At what biaxial strain in the (001) plane does SnSe (rock salt) reach a density of 5.70 g/cm³, within 0.02 g/cm³? Calculations with PET-OMat-S in UPET 0.3.1 can answer that, as follows. Only the following settings can be run: -2, -1, 0, +1 and +2 %.

The first calculation is at 0 % and yields 5.91 g/cm³. Here it helps to recall that stretching a crystal usually lowers its density. The value is currently too high, so the next run uses +1 % and gives 5.80 g/cm³.

Drawing a straight line through the last two points puts the target near +1.9 %. I used +2 %, the closest available setting, and got 5.70 g/cm³. This result is close enough to 5.70 g/cm³, and the search ends after three runs.